Here is how I searched 10 crystals of space group Cm that contain sulfur for a formation energy of -0.41 eV/atom, to within 0.03 eV/atom. Each candidate was calculated separately with PBE+D3(BJ) in VASP 6.6.1. I already had the volume per atom of every candidate from previous calculations, listed below.

| candidate | volume per atom (Å³) |
|---|---|
| NbMo2S6 | 17.34 |
| Ge2Se3S | 27.53 |
| Sn3Se4S2 | 24.56 |
| ReMoS4 | 17.05 |
| WMo2Se3S3 | 18.59 |
| Sb4TeSe3S2 | 26.18 |
| HfPt2TeSe3S2 | 21.90 |
| Nb4Se5S3 | 20.38 |
| TiSnSe2S2 | 22.29 |
| HfSeS | 22.99 |

Earlier results for crystals of space group Cm that contain sulfur show that those with a larger volume per atom mostly have a higher formation energy, so I used that to guide my choice.

First up was HfSeS, at -1.51 eV/atom. That was too low. I tried Ge2Se3S next, with a volume per atom of 27.53 Å³, which is larger, and found -0.23 eV/atom. From a linear estimate based on the last two results, the target should be near a volume per atom of 26.89 Å³. The closest remaining candidate is Sb4TeSe3S2, at 26.18 Å³, which gave -0.27 eV/atom. The result exceeded the target, and a candidate with a smaller volume per atom was chosen, Sn3Se4S2 at 24.56 Å³. This gave -0.41 eV/atom. So this is the crystal I was looking for, and I stopped after four runs.